# ZnGeN2 (Pna2_1): solving for the thickness of a film with (100) faces at a given ionisation energy

The task is to find the thickness of a film with (100) faces that puts the ionisation energy of ZnGeN2 (Pna2_1) at 5.42 eV, with a tolerance of 0.01 eV. We calculate with PBE+D3, using SIESTA 5.4.2. Structure relaxation was done separately, with PBE. The available settings are 5.5, 8.3, 11 and 13.8 Å. There are no runs at any other setting.

We start at 13.8 Å. That gives 5.22 eV. We started at one end of the settings and landed too low. So the search continues on the only side left, with 11 Å, giving 5.25 eV. That moved toward the target without reaching it. The next run, further on at 8.3 Å, gives 5.28 eV. Closer, but not there yet. Further in the same direction, at 5.5 Å, we get 5.42 eV. That meets the target of 5.42 eV within the tolerance, which ends the search.